## Search for a given minimum direct gap in films with (001) faces that contain nitrogen

Question: which of 13 films with (001) faces that contain nitrogen has a minimum direct gap of 0.57 eV, within 0.05 eV? The minimum direct gap is calculated with PBEsol in VASP, one candidate at a time. The mean nearest-neighbour distance of every candidate is known from earlier calculations and listed below.

| candidate | crystal structure | film | mean nearest-neighbour distance (Å) |
|---|---|---|---|
| Zr2N2O(001) | Pnma | 12.6 Å | 2.1006 |
| ScN(001) | rock salt | 4.5 Å | 2.1185 |
| LuN(001) | rock salt | 7.0 Å | 2.2805 |
| NbNO(001) | P2_1/c | 5.1 Å | 1.9075 |
| Sc2AlN3(001) | Immm | 13.7 Å | 2.0932 |
| Ta2VN5(001) | – | 10 Å, V at the surface | 1.9061 |
| Sc3Ga2N5(001) | C2/m | 14.8 Å | 2.0531 |
| TaSeN(001) | P2_1/c | 11.2 Å | 2.1662 |
| ScAlN2(001) | I4_1/amd | 8.3 Å | 2.0464 |
| TaNO(001) | P2_1/c | 5.1 Å | 1.9384 |
| YScInN3(001) | – | 10 Å, Y at the surface | 2.2068 |
| Ta2NbN5(001) | – | 10 Å, Nb at the surface | 1.9489 |
| HfMoN2O2(001) | C2/m | 13.0 Å | 1.8770 |

For films with (001) faces that contain nitrogen, earlier results suggest that the minimum direct gap is mostly smaller where the mean nearest-neighbour distance is larger, so the choice follows the mean nearest-neighbour distance.

The search starts with Ta2NbN5(001), which gives 1.32 eV. To come down, the next choice is ScN(001), whose mean nearest-neighbour distance of 2.1185 Å is larger. It gives 0.37 eV. Linear estimate: a mean nearest-neighbour distance of about 2.0828 Å. Nearest remaining candidate Sc2AlN3(001) (2.0932 Å), result 0.59 eV. With this result the search has found its crystal, after three runs.